**How the biaxial strain in the (001) plane controls the density of SiGe8Sn (Cm)**

Using PBEsol in the unnamed code, we look for the biaxial strain in the (001) plane that brings the density of SiGe8Sn (Cm) to 5.228 g/cm³, within 0.020 g/cm³. We're limited here, because the only settings available for a run are -1.5, 0, +1.5 and +3 %.

Beginning at 0 %, the result is 5.130 g/cm³. The value so far is too low, and since stretching a crystal usually lowers its density, the next setting to try is −1.5 %, which gives 5.238 g/cm³.

So we have hit the target of 5.228 g/cm³ within the tolerance, and it took two runs in total. Exactly 5.228 g/cm³ would come at about −1.36 %, interpolating between the runs.